Worked exercise: using PET-OMat-S in UPET, determine the biaxial strain in the (110) plane for which the strain normal to the plane of TiN (rock salt) equals 1.2 % to within 0.1 %. The settings at which a run can be made are -1.5, -0.75, +0.75 and +1.5 %, and none besides.

At +0.75 % the calculation gives -0.6 %. As the current value is too low and a crystal that is stretched in a plane usually gets thinner across it, the search moves to -0.75 %. This gives 0.6 %.

From a linear estimate, about -1.50 % should hit the target. The closest available setting is -1.5 %, and its result is 1.2 %. That result is close enough to the target of 1.2 %, and the search ends after three runs.